Finding the pressure at which Zn2HgSe3 (Immm) reaches a target lattice parameter b

To locate the pressure at which Zn2HgSe3 (Immm) attains a lattice parameter b of 5.313 Å within 0.007 Å, we performed PBEsol calculations in GPAW at several settings. The setup permits computations at 0, 2.5, 5 and 7.5 GPa, and no further settings are included in the series.

The search opens with a run at 0 GPa, which gives 5.403 Å. As the current result is too high and pressure usually shortens the lattice parameters, the search continues on the side this indicates, with 5 GPa. That run gives 5.308 Å. The target of 5.313 Å is thus met within the tolerance, which concludes the search.